**Searching crystals that contain strontium for a given degree of spin polarisation near the Fermi level**

This search goes through 12 crystals that contain strontium for a degree of spin polarisation near the Fermi level of 12.07 %, within 3.00 %. PBEsol calculations in Quantum ESPRESSO 7.5 treat one candidate at a time. The table lists the mean nearest-neighbour distance of each candidate, taken from earlier calculations.

```
candidate             mean nearest-neighbour distance (Å)
Sr2FeWSe6 (Fm-3m)                                   2.653
Sr2ScRuO6 (C2/m)                                    2.068
SrCaScIrO6 (F-43m)                                  2.115
Sr2VO4 (I4/mmm)                                     2.078
Sr2CrO4 (I4/mmm)                                    2.073
Sr2IrS2O2 (I4/mmm)                                  2.341
Sr2FeNiO6 (Fm-3m)                                   2.034
Sr2TiRuO6 (P4/mmm)                                  2.096
Sr2MnFeO6 (Fm-3m)                                   2.053
Sr2Fe2S2OF2 (I4/mmm)                                2.310
SrTi3O6 (R32)                                       1.987
Sr2TiReO6 (Fm-3m)                                   2.115
```

Earlier results for crystals that contain strontium suggest that a larger mean nearest-neighbour distance usually comes with a lower degree of spin polarisation near the Fermi level. The search uses this. Sr2CrO4 comes first. Its degree of spin polarisation near the Fermi level is 90.76 %. The result exceeds the target, so a crystal with a larger mean nearest-neighbour distance follows. Sr2IrS2O2, with 2.341 Å, gives 33.04 %. That is too high, so the next candidate has a larger mean nearest-neighbour distance: Sr2FeWSe6, at 2.653 Å. It gives 11.30 %. This crystal meets the target of 12.07 %, and the search ends after three runs.